**Finding the share of Al replaced by Ge that gives Al7Co (P2/m) the wanted lattice parameter b**

Our question is this: which share of Al replaced by Ge brings the lattice parameter b of Al7Co (P2/m) to 2.835 Å, to within 0.001 Å? To find out, we run calculations with PBEsol in VASP 6.6.1. We can only run the calculations at the following settings: 0, 3.57, 7.14 and 14.29 %. Values in between are not available.

For a start, we try 3.57 %, which gives 2.824 Å. This value is below the target. With only one run, we cannot yet tell which direction helps, so we try 14.29 % next and get 2.844 Å. With a straight line through the two latest results, we expect the target near 9.5 %. The nearest setting we have is 7.14 %, and there we get 2.835 Å. This result is within the tolerance, and we are done after three runs.

The runs described so far are gathered in the table below, from first to last.

\begin{tabular}{lr}
\hline
share replaced (\%) & b (Å) \\
\hline
3.57 & 2.824 \\
14.29 & 2.844 \\
7.14 & 2.835 \\
\hline
\end{tabular}